For CuI (P3m1), we search for the biaxial strain in the (0001) plane that gives a minimum direct gap of 2.052 eV, within 0.005 eV. Each run uses r2SCAN+D3(BJ) in VASP. We can run the calculations only at -2, -1, 0, +1 and +2 %.

Our first run uses -1 % and returns 2.108 eV. This is too high, and one run does not show which way to go, so we try -2 % next. It gives 2.055 eV. This lies within the tolerance, so the search stops here after two runs.